Target: a minimum direct gap of 2.075 eV for HfPtSi (half-Heusler), within 0.004 eV. To get there, the strain along [001] under uniaxial stress is changed and each run is calculated in VASP 6.6.1 with rev-vdW-DF2. Runs can be done only at 0, +1, +2 and +3 %.

At 0 % the result is 2.103 eV. First run used the outermost setting, and the value was too high. That leaves settings on one side only. Next: +2 %, which gives 2.047 eV. Drawing a straight line through the two latest results points to roughly +1.0 %. At +1 %, the nearest setting, the value is 2.075 eV. That is within the tolerance of the target, so the search stops here.